The task is to find a crystal with a band gap of 1.3 eV, within 0.1 eV, among 12 crystals that contain gallium. Each candidate is calculated separately with HSE06@PBE in GPAW 26.7.0. A separate relaxation with r2SCAN supplied the crystal structures. We know the mean atomic mass of all candidates beforehand. It is given in the table.

```
candidate,structure,mean atomic mass (u)
GaTlS2,I4/mcm,85
CsGaS2,C2/c,67
GaInHgTe4,I-4,128
AlGa2P3,Cc,43
MgGa2O4,Imma,33
AlGa2Sb3,Pm,89
Ga3AsP2,P3m1,58
Ga3AsP2,Cm,58
Al5GaP4N2,Cm,30
AlGa3Sb2As2,Amm2,79
GaAs,zinc blende,72
GaPO4,I-4,27
```

Among crystals that contain gallium, a higher mean atomic mass has in earlier results mostly gone together with a smaller band gap. The search draws on this tendency. We begin with Ga3AsP2 (Cm), which gives 1.8 eV. The value lies above the target. A higher mean atomic mass is called for, and CsGaS2, at 67 u, gives 4.3 eV. The result for CsGaS2 moved away from the target, against the rule of thumb. The mean atomic mass is evidently not all that counts. The search continues. Since the value is too high, the next candidate should have a higher mean atomic mass. For GaInHgTe4 (128 u), the result is 1.1 eV. Since the value is too low, the next candidate should have a lower mean atomic mass. For AlGa2Sb3 (89 u), the result is 0.9 eV. Contrary to the rule of thumb, AlGa2Sb3 takes the result further from the target. Other factors besides the mean atomic mass must play a part. We go on. The next candidate, GaTlS2, has a lower mean atomic mass of 85 u, since the last result was too low. It gives 1.2 eV. The result falls within the tolerance around the target. This crystal is therefore the one looked for, found after five runs.